## Determination of the pressure at which KTi2BiO6 (P4/mmm) attains a prescribed lattice parameter c

For KTi2BiO6 (P4/mmm), the pressure is sought at which the lattice parameter c equals 7.7261 Å within a tolerance of 0.0050 Å. The calculations are done with PBEsol in GPAW 26.7.0. A run may be performed at each of the settings 0, 2.5, 5 and 10 GPa, but at no other setting.

The search begins at 0 GPa, where the result is 7.7541 Å.

The current value is too high. It is known that pressure usually shortens the lattice parameters, so the search continues with 2.5 GPa, which yields 7.7267 Å.

The target is thus met within the tolerance, and the search concludes after two runs.